**Screening crystals of space group P-3m1 for a wanted maximum zone-centre phonon frequency without LO shift**

Among 9 crystals of space group P-3m1, the goal is a maximum zone-centre phonon frequency without LO shift of 497.36 cm⁻¹, within 20.00 cm⁻¹. Candidates are calculated individually with MACE-MPA-0 using MACE. The bulk modulus values below come from earlier calculations, one for each candidate.

| candidate | bulk modulus (GPa) |
|---|---|
| HfW3Mo2N6 | 381.06 |
| TiMnSb2 | 59.03 |
| Hf5NbC2N4 | 279.79 |
| ZrHf3Nb2N6 | 276.33 |
| NiCu2Ag | 117.86 |
| NiAu2PdSn4 | 85.37 |
| Ti4In2SiO | 111.38 |
| Cr2PdRuP4 | 172.15 |
| Ba3Zr2HfO9 | 152.58 |

Earlier results for crystals of space group P-3m1 suggest that a higher bulk modulus usually goes with a higher maximum zone-centre phonon frequency without LO shift, and we use that to guide the choice.

1. For the first calculation I took NiAu2PdSn4. The result is 205.41 cm⁻¹.
2. This is too low. Going to a higher bulk modulus leads to ZrHf3Nb2N6, at 276.33 GPa, which gives 492.13 cm⁻¹.

With 492.13 cm⁻¹, ZrHf3Nb2N6 is within tolerance, and the search stops after two runs.